## How to find the strain along [0001] under uniaxial stress that gives LiAlO2 (R-3m) a wanted basal-plane lattice thermal conductivity at 300 K

Here we search for the strain along [0001] under uniaxial stress that gives LiAlO2 (R-3m) a basal-plane lattice thermal conductivity at 300 K of 31.4 W/(m K), with a tolerance of 0.4 W/(m K), by running PBEsol calculations in Quantum ESPRESSO. Runs are available at -4.5, -3, -1.5 and 0 % and at no other settings.

Our starting point is 0 %, which gives 29.2 W/(m K).

The value from the first run, made at the end of the range, is too low. The remaining settings all lie on one side, so -3 % comes next. It yields 34.4 W/(m K).

From a linear estimate through the last two runs we get about -1.3 %, so we run at the nearest available setting, -1.5 %. It gives 31.7 W/(m K).

This lies within the tolerance, so we are done.